### Crystals that contain sodium and the search for a wanted formation energy

We look among 11 crystals that contain sodium for one whose formation energy equals -1.0873 eV/atom to within 0.0600 eV/atom. Each candidate in turn receives a PBEsol calculation in VASP. Previous calculations provide the volume per atom of all candidates, and the following table summarizes them.

| candidate | structure | volume per atom (Å³) |
|---|---|---|
| NaZnHF2 | Pmmm | 11.00 |
| BaNa6As | R-3m | 34.04 |
| Na2CuO2 | I4/mmm | 13.87 |
| Na6BiSb | P-6m2 | 29.62 |
| Na6SeS2 | I4/mmm | 23.93 |
| Na4SrCaV8O24 | P422 | 14.30 |
| NaGaTeS | R3m | 29.52 |
| NaGaTe2 | I-42d | 33.08 |
| Na2TeO3 | P321 | 15.37 |
| NaLiCrO4 | Cmcm | 12.47 |
| NaLiO4 | P2/m | 10.78 |

Earlier calculations on crystals that contain sodium reveal a trend: the crystals with a larger volume per atom mostly show a higher formation energy as well. The search follows this trend.

A first calculation, for NaGaTeS, returns -0.6516 eV/atom. This result is too high, so we turn to a crystal with a smaller volume per atom: Na6SeS2, whose volume per atom is 23.93 Å³. It gives -1.0551 eV/atom. The search ends with Na6SeS2, whose value of -1.0551 eV/atom matches the target.